I look among 9 crystals of space group Cm for one with an effective electron mass of 0.25 mₑ within 0.03 mₑ, calculating each candidate in turn with rev-vdW-DF2 in VASP. For each candidate, the minimum direct gap is available from earlier calculations:

| candidate | minimum direct gap (eV) |
|---|---|
| CaSn3O4 | 1.14 |
| MgGeO2 | 2.03 |
| Ge4TeSeS2 | 0.91 |
| Al2B3PN4 | 1.23 |
| Ga3In3Se4S2 | 0.51 |
| B3AsN2 | 1.37 |
| Ga2InSe3 | 0.35 |
| In2SeS | 1.22 |
| SnPbO2 | 1.54 |

In earlier results for crystals of space group Cm, the effective electron mass mostly rises with the minimum direct gap, so a larger minimum direct gap points to a larger effective electron mass. I picked candidates on that basis.

MgGeO2 comes first, and its effective electron mass is 0.84 mₑ. Too high, so next comes CaSn3O4 with a smaller minimum direct gap of 1.14 eV, giving 0.61 mₑ. Since the value is above the target, I choose Ga3In3Se4S2, whose minimum direct gap is smaller at 0.51 eV. Its result is 0.11 mₑ. That is too low, so I take a crystal with a larger minimum direct gap next: Ge4TeSeS2, with 0.91 eV. It gives 0.23 mₑ. This crystal meets the target of 0.25 mₑ, which ends the search.